Matching a target ionisation energy within a set of films with (11-20) faces that contain sulfur

Which of 10 films with (11-20) faces that contain sulfur has an ionisation energy of 6.515 eV, within 0.060 eV? We calculate the ionisation energy with PBEsol in GPAW, one candidate at a time. Earlier calculations give the mean nearest-neighbour distance of each candidate:

```
candidate         crystal structure    film  mean nearest-neighbour distance (Å)
Ge2SnSe2S(11-20)               P3m1   4.0 Å                                2.527
Hg2SeS(11-20)                  P3m1   8.5 Å                                2.525
BaNa2S2(11-20)                P-3m1   9.1 Å                                2.795
ZnSiCS(11-20)                   R3m   6.6 Å                                1.951
Li2S(11-20)                P6_3/mmc   9.7 Å                                2.311
Zn4Te2SeS(11-20)               P3m1   4.1 Å                                2.389
SnPbSeS(11-20)                  R3m  10.5 Å                                2.679
TlBiS2(11-20)                  R-3m   8.2 Å                                2.688
GaInS3(11-20)                   R3c   9.5 Å                                2.341
InCuSeS(11-20)                 P3m1   6.0 Å                                2.373
```

We use a trend from earlier results. In films with (11-20) faces that contain sulfur, the ionisation energy is mostly lower when the mean nearest-neighbour distance is larger.

We calculate Hg2SeS(11-20) first. It gives 5.583 eV. Too low. We move to a smaller mean nearest-neighbour distance and pick GaInS3(11-20), whose mean nearest-neighbour distance is 2.341 Å. This gives 6.481 eV. This crystal meets the target of 6.515 eV. The search ends after two runs.